**Identifying, among crystals of space group Pm that contain nitrogen, a crystal with the required minimum direct gap**

There are 10 crystals of space group Pm that contain nitrogen to choose from, and the aim is a minimum direct gap of 1.845 eV, within 0.090 eV. Each candidate's minimum direct gap is computed separately at the PBE level in Quantum ESPRESSO 7.5. Before these calculations, the structures were relaxed using PBEsol. The table below gives the mean atomic mass of each candidate, which is known in advance.

```
candidate	mean atomic mass (u)
InAlN2	42.5
YAlN2	36.0
Al2GaInN4	36.8
GaInN2	53.1
Sc2GaN3	33.6
Si2GeSn3N8	42.6
Si3Ge3N8	29.6
Si3Ge2SnN8	32.9
GaAl3N4	25.8
La8Se3S3N4	83.4
```

In earlier results for crystals of space group Pm that contain nitrogen, the mean atomic masses and minimum direct gaps have mostly moved in opposite directions, a higher mean atomic mass usually meaning a smaller minimum direct gap. The selection follows this pattern. For GaInN2, the first crystal calculated, the minimum direct gap is 0.746 eV. The next candidate, Sc2GaN3, has a lower mean atomic mass, namely 33.6 u, since the last result was too low. Its value is 2.770 eV. Joining the last two results by a straight line suggests a mean atomic mass near 42.5 u. Among those left, InAlN2 (42.5 u) is the nearest and gives 1.848 eV. As the value lies within the tolerance of the target, this crystal is the one sought, found after three runs.